We searched for the strain along [11-20] under uniaxial stress that brings the effective hole mass of MoSeS (R3m) to 0.718 mₑ within 0.005 mₑ, calculating each setting with PBE+D3(BJ) in GPAW. Calculations are available only at -2, -1, 0, +1 and +2 %, so the answer is limited to these settings.

We started at 0 %, which gives 0.764 mₑ. Since the value is too high and one run cannot tell which way to go, we checked +2 % as well and found 0.718 mₑ. With this the target of 0.718 mₑ is met within the tolerance, and the search is complete.